**Finding the biaxial strain in the (0001) plane that gives AlGa2N3 (R3) a target minimum direct gap**

At which biaxial strain in the (0001) plane does the minimum direct gap of AlGa2N3 (R3) reach 3.768 eV, within 0.020 eV? We answer this with HSE06@PBE calculations in GPAW. The structures used here had already been relaxed with another method, PBE. Only -1.2, 0, +1.2 and +2.4 % can be chosen as settings for a run.

The first run, at 0 %, gives 3.682 eV. Since the result is too low and one run gives no direction, we add a run at +2.4 %. It gives 3.301 eV. That step took us the wrong way. At −1.2 %, on the opposite side, the result is 3.768 eV. Since this lies within the tolerance, we stop here.

The table below lists every run described above, in the order in which it was made.

```
strain (%)  minimum direct gap (eV)
0                             3.682
2.4                           3.301
−1.2                          3.768
```